AM05 calculations in SIESTA, one candidate at a time, seek a mean nearest-neighbour distance of 3.00 Å (within 0.04 Å) among 11 crystals of space group P-3m1. The candidates, with their known mean atomic mass:

```
candidate  mean atomic mass (u)
BaMg2P2                      50
Sc2GaInO6                    37
As2O3                        40
Pb3SeS2                     127
CsNaSeO4                     43
GeSn2S3                      68
NaCu4S4                      45
CaCd2Sb2                    102
KNaSeO4                      29
BaMg2Sb2                     86
Li2ScRhO4                    28
```

Earlier results for crystals of space group P-3m1 show that a higher mean atomic mass mostly goes with a larger mean nearest-neighbour distance. This guides the choice among the candidates.

1. Starting with Sc2GaInO6 gives 2.07 Å.
2. To bring the value up, CaCd2Sb2 with a higher mean atomic mass (102 u) is calculated next: 2.95 Å.
3. Too low, hence a higher mean atomic mass. Pb3SeS2, at 127 u, gives 3.00 Å.

The value falls inside the tolerance, so the search stops with this crystal.